VSi2 (P6_422): matching a target net spin moment per atom by adjusting the thickness of a film with (0001) faces

We want to find the thickness of a film with (0001) faces that brings the net spin moment per atom of VSi2 (P6_422) to 0.220 μB, give or take 0.006 μB, using PBEsol in GPAW 26.7.0. Runs can be done at 6.3, 8.4, 10.5 and 12.6 Å, but not at any setting in between or beyond.

The search begins at 12.6 Å, with a result of 0.148 μB. Starting at one end of the range gave a value below what we want. From here the search can only go one way, so we try 8.4 Å. The result is 0.216 μB. That falls close enough to 0.220 μB, and the search is done.